# Finding the pressure that gives Ga4C (P-43m) a chosen volume per atom

The question is what pressure brings the volume per atom of Ga4C (P-43m) to 14.45 Å³, give or take 0.06 Å³. It is settled by PET-OMAD-S calculations in UPET 0.3.1. No setting other than 0, 2, 4, 6 and 8 GPa can be run.

The search begins at 0 GPa, which gives 15.46 Å³.
The value so far is too high. Since pressure lowers the volume per atom, the next setting is 2 GPa, on the side this points to. It gives 15.08 Å³.
On a linear estimate the target lies at about 5.3 GPa. The nearest setting that can be used is 6 GPa. It gives 14.49 Å³.
That is within the tolerance, so the search ends here.